We have 14 crystals that contain potassium and want one with a minimum direct gap of 0.809 eV, give or take 0.200 eV. The minimum direct gap is calculated with r2SCAN+D3(BJ), using GPAW, for one crystal at a time. The structures used here had already been relaxed with another method, r2SCAN.

The table below lists the mean atomic mass of each candidate, which is already known.

```
candidate,mean atomic mass (u)
K2TeOF4 (Cmcm),37
KCdI3 (cubic perovskite),106
KGeI3 (cubic perovskite),98
K6ZnS4 (P6_3mc),39
KBrF4 (I4/mcm),32
K3Bi (Fm-3m),82
KSnI3 (cubic perovskite),108
KN3 (R-3m),20
K2GeSnI6 (Pm),103
K2GeSnCl6 (Pm),48
KClF4 (I4/mcm),25
K2SrC2O6 (R-3m),26
K3P (Fm-3m),37
KCdHCO3 (P-6m2),30
```

Among crystals that contain potassium, a higher mean atomic mass has mostly gone with a smaller minimum direct gap in earlier results. This tells us where to look first.

The search starts at KClF4, and the minimum direct gap we obtain is 4.069 eV.

The result is above the target, so the next candidate should have a higher mean atomic mass. We take K3Bi, whose mean atomic mass is 82 u, and get 0.750 eV.

This crystal meets the target of 0.809 eV within the tolerance, so it is the one we were looking for. The search took two runs.